The question is at which biaxial strain in the (0001) plane the volume per atom of CaCO3 (R-3c) reaches 12.714 Å³, within 0.010 Å³. We answer it with PW91 calculations in SIESTA. Any run has to use one of -0.8, 0, +0.8 and +1.6 %. Settings in between are not available.

The first run, at 0 %, gives 12.591 Å³. The current value is too low, and stretching a crystal usually gives it more volume. So the next run uses +1.6 %. The result is 12.720 Å³.

The result matches 12.714 Å³ within the tolerance, which ends the search after two runs. For exactly 12.714 Å³, interpolation gives a setting of about +1.526 %.